Using PET-MAD-S 1.6 in UPET 0.3.1, we calculate the mean nearest-neighbour distance of 12 crystals that contain tin one at a time until one reaches 2.5076 Å, within 0.0400 Å. For each candidate, the mean atomic mass is known in advance, as the following table shows.

| candidate | structure | mean atomic mass (u) |
|---|---|---|
| Zn5Sn | R32 | 74 |
| Ge3Sn3N8 | R3 | 49 |
| Ge7Sn | R3 | 78 |
| AuPd2SnSb | P3m1 | 130 |
| ZrSnH3 | Cmcm | 43 |
| Si3Ge3Sn2 | Cm | 67 |
| GeSn2Pb | P-4m2 | 129 |
| GeSn2Te2Se | P-3m1 | 107 |
| LaPdRuSn2 | I-4m2 | 117 |
| AlSn | NiAs type | 73 |
| SnPSe3 | P2_1/c | 77 |
| Sn2TeS | Pm | 99 |

Since earlier results for crystals that contain tin show that a higher mean atomic mass mostly comes with a larger mean nearest-neighbour distance, we choose the next candidate with this in mind. The search starts with SnPSe3, for which the result is 2.3241 Å. The value is too low. A higher mean atomic mass should help, so we take Sn2TeS, whose mean atomic mass is 99 u, and obtain 2.7120 Å. On a straight line through the last two points, the target corresponds to a mean atomic mass of about 87 u. We therefore take Ge7Sn, whose mean atomic mass of 78 u is the closest left, and obtain 2.4839 Å. With 2.4839 Å, Ge7Sn meets the target of 2.5076 Å, and the search ends after three runs.